Searching crystals of three elements for a given maximum zone-centre phonon frequency without LO shift

Here the aim is to find, among 10 crystals of three elements, one with a maximum zone-centre phonon frequency without LO shift of 201 cm⁻¹, within 40 cm⁻¹. The calculations use PBEsol in the unnamed code and cover one candidate at a time.

The following table collects known values. It lists the bulk modulus of each candidate, as found in earlier calculations.

```
candidate  structure  bulk modulus (GPa)
SrGa3Pt         I4mm                  78
ThCo2H2       P6/mmm                 161
Al3P2N        Cmc2_1                 114
LiAuGe      P6_3/mmc                  79
NbMoN2          Pnnm                 356
TiSiO4         P-3m1                 115
TaNbC2         P-3m1                 302
Hg2TeSe          R3m                  46
InAgSe2         P3m1                  51
GeSn3O8         C2/m                 197
```

For crystals of three elements, a higher bulk modulus mostly goes with a higher maximum zone-centre phonon frequency without LO shift. The search uses this as a guide.

The search starts with GeSn3O8. It gives 751 cm⁻¹. The result is too high. The next candidate is Hg2TeSe, with a lower bulk modulus of 46 GPa. It gives 160 cm⁻¹. A linear estimate from the last two results places the target near a bulk modulus of 56 GPa. The closest remaining candidate is InAgSe2 (51 GPa). It gives 214 cm⁻¹. This is the crystal that was looked for. The search ends here.